## Finding the strain along [100] under uniaxial stress that gives Li6Br3N (I4/m) a chosen volume per atom

We want to find the strain along [100] under uniaxial stress at which the volume per atom of Li6Br3N (I4/m) comes to 17.83 Å³, to within 0.02 Å³, and use CHGNet 0.3.0 calculations in the chgnet package for this purpose. It is worth keeping in mind that the runs are limited to a fixed set of settings, namely -4.5, -3, -1.5 and 0 %.

Our first run is at -4.5 %. It gives 17.78 Å³. Our current result is too low. We know from physics that stretching a crystal usually gives it more volume. This points to -1.5 % as the next setting, and the calculation gives 17.96 Å³. A straight line through the last two runs reaches the target at about -3.7 %. The nearest setting available is -3 %, which gives 17.86 Å³. The search therefore ends without a setting that reaches the target within the tolerance. The results for -4.5 % and -3 %, which sit next to each other in the range, bracket the target of 17.83 Å³, but both lie outside the tolerance. The best we can report is -3 %, with 17.86 Å³, and a linear interpolation places the target at roughly -3.6 %.

The table below lists every run described above, in the order in which it was made.

| strain (%) | volume per atom (Å³) |
|---|---|
| -4.5 | 17.78 |
| -1.5 | 17.96 |
| -3 | 17.86 |